Our aim was to tune the pressure until the volume per atom of ZnGa4CdO8 (F-43m) came within 0.1 Å³ of 10.4 Å³. All runs were done in VASP with PBEsol. The calculations could be done at 0, 5, 10 and 20 GPa only.

We started at 0 GPa and got 11.0 Å³. Since pressure lowers the volume per atom and our value was too high, it made sense to try 5 GPa next. That run gave 10.7 Å³.

Following a straight line through the two latest points, the target should be at roughly 10.0 GPa. At 10 GPa, the closest setting available, we get 10.4 Å³. We stopped here, since this result is within the tolerance. In total the search took three runs.

For reference, the following table collects every run described above in the order they were done.

```
pressure (GPa)  volume per atom (Å³)
0                               11.0
5                               10.7
10                              10.4
```